### Selecting from crystals that contain palladium by mean nearest-neighbour distance

Which of 12 crystals that contain palladium has a mean nearest-neighbour distance of 2.5498 Å, within 0.0200 Å? The search answers this by calculating one candidate at a time with PET-OMat-S in UPET.

For every candidate, the mean atomic mass is already known. It is given in the table below.

```
candidate      structure  mean atomic mass (u)
Pd3P                 I-4                 87.56
SrZrPd2Bi2           R3m                134.94
Au2Pd               Cmcm                166.79
NiCuPdSn           F-43m                 86.84
Pd2SiGe             Pmma                 78.39
CoPdSi             P-62m                 64.48
Zr4Pd3PtSi3Ge         Pm                 86.34
ZnPd2               Pnma                 92.74
MnFe2Ni8Pd          P4mm                 61.88
Pd2Ge              P-62m                 95.16
Cs2PdAs2            Cmcm                104.42
MnCo2Pd             P4mm                 69.81
```

The choice of candidates is guided by earlier results. For crystals that contain palladium, those with a higher mean atomic mass mostly have a larger mean nearest-neighbour distance.

The first candidate is ZnPd2. Its mean nearest-neighbour distance comes out as 2.6091 Å.

The value is above the target. The next candidate should have a lower mean atomic mass. Zr4Pd3PtSi3Ge has 86.34 u, and it gives 2.5956 Å.

A linear estimate from the last two results gives a mean atomic mass of about 64.63 u. The closest remaining candidate is CoPdSi, with 64.48 u. Its result is 2.3530 Å.

The last two results define a straight line. It reaches the target at a mean atomic mass of about 82.21 u. Pd2SiGe is nearest among those left, at 78.39 u, and it gives 2.5558 Å.

This value is close enough to the target. No further crystal is checked.